# Memo: which of the crystals of space group Imm2 meets the wanted minimum direct gap

This memo covers a search through 10 crystals of space group Imm2 for a minimum direct gap of 6.34 eV, with a tolerance of 0.20 eV. I run GLLB-SC calculations in GPAW on one candidate at a time. I did not relax the structures in this step. They had been relaxed with PBE beforehand. The mean atomic mass of each candidate is known in advance, as listed here.

```json
[
  {"candidate": "Cd2PbSe2S", "mean atomic mass (u)": 103.67},
  {"candidate": "ZnCdHgTe3", "mean atomic mass (u)": 126.86},
  {"candidate": "Zn2CdO3", "mean atomic mass (u)": 48.53},
  {"candidate": "BaCaZr2O6", "mean atomic mass (u)": 45.59},
  {"candidate": "AlGa2P3", "mean atomic mass (u)": 43.23},
  {"candidate": "ScAlGaN3", "mean atomic mass (u)": 30.61},
  {"candidate": "Zn2CdSeS2", "mean atomic mass (u)": 64.38},
  {"candidate": "Hf3Si3N8", "mean atomic mass (u)": 52.27},
  {"candidate": "B3SbP2", "mean atomic mass (u)": 36.02},
  {"candidate": "NbAlO4", "mean atomic mass (u)": 30.65}
]
```

Earlier results for crystals of space group Imm2 show that those with a higher mean atomic mass mostly have a smaller minimum direct gap. This relation guides the choice among the candidates.

First run: ZnCdHgTe3, giving 0.51 eV.

Since the result is below the target, I picked a crystal with a lower mean atomic mass: NbAlO4, at 30.65 u. It gives 6.33 eV.

That matches the target of 6.34 eV, and the search ends after two runs.